## Adjusting the biaxial strain in the (0001) plane to reach a required volume per atom of NbCrW3N5 (P3m1)

At which biaxial strain in the (0001) plane does the volume per atom of NbCrW3N5 (P3m1) come to 9.885 Å³, within 0.010 Å³? This was determined from PBE calculations in VASP. Calculations can be carried out at -1.5, -1, -0.5 and 0 % only.

At -1 %, a value of 9.958 Å³ is obtained.

The value so far is too high. Since stretching a crystal usually gives it more volume, the next run uses -1.5 %, which gives 9.887 Å³.

The target of 9.885 Å³ is thus met within tolerance, and the search stops here.